### Search over biaxial strain in the (0001) plane for a given elastic constant C12 of BN (P-6m2)

The question addressed here is at which biaxial strain in the (0001) plane the elastic constant C12 of BN (P-6m2) comes to 168 GPa, allowing a deviation of 6 GPa. Calculations with rev-vdW-DF2, run in Quantum ESPRESSO 7.5, are used to answer it. Runs can be carried out at -1.6, -0.8, 0, +0.8 and +1.6 % and at no other settings.

At 0 %, the starting point, the calculation yields 200 GPa. This is too high, and a single run does not show which way to move, so a second run is made at -0.8 %, which gives 231 GPa.

According to a linear estimate based on the last two runs, the target is reached at about +0.83 %. The nearest available setting is +0.8 %, where the result is 171 GPa. This is within the tolerance of the target, so the search ended here after three runs.